For Al4CoNi2Pt (I4/mmm), the biaxial strain in the (001) plane giving a volume per atom of 12.716 Å³ within 0.005 Å³ is searched for, using PBE as implemented in VASP 6.6.1. The settings considered here are restricted to -1.5, -1, -0.5 and 0 %.

A first calculation at 0 % gives 12.792 Å³. It is known that stretching a crystal usually gives it more volume. With the current value too high, the calculation was therefore repeated at -1 %, which yielded 12.717 Å³. This lies within the tolerance, and the search was concluded after two runs.